LaAlO3 (cubic perovskite): finding the biaxial strain in the (001) plane that gives a chosen minimum direct gap

At what biaxial strain in the (001) plane does the minimum direct gap of LaAlO3 (cubic perovskite) reach 4.726 eV, within 0.010 eV? Calculations with G0W0@PBE in ABINIT answer this question. The calculations start from structures relaxed with another method, PBEsol. Calculations can be run only at the settings -2.25, -1.5, -0.75 and 0 %.

The first run, at 0 %, gives 4.818 eV. The opening run sat at one end of the range of settings. Its value is too high. This leaves only the settings on one side. The search continues with −0.75 %, which yields 4.720 eV. The result falls within the tolerance around the target. The search is complete after two runs.